# Tuning the density of TiMoTe3Se (P3m1) by strain along [11-20] under uniaxial stress

The aim is to find the strain along [11-20] under uniaxial stress at which the density of TiMoTe3Se (P3m1) reaches 6.83 g/cm³, within 0.01 g/cm³. Calculations with rev-vdW-DF2 in Quantum ESPRESSO are used to answer this. Because the runs were restricted to -4.5, -3, -1.5 and 0 %, intermediate settings are not considered here.

Starting at 0 %, the calculation returns 6.71 g/cm³. As the result is too low and stretching a crystal usually lowers its density, the search moves to -1.5 %. That run gives 6.73 g/cm³.

The last step moved in the right direction but not far enough. A run further on, at -3 %, gives 6.77 g/cm³. From a straight line through the latest two points, the target is expected at about -5.3 %. The next run therefore uses -4.5 %, the closest available setting, and yields 6.83 g/cm³. With this value inside the tolerance, no further runs are needed.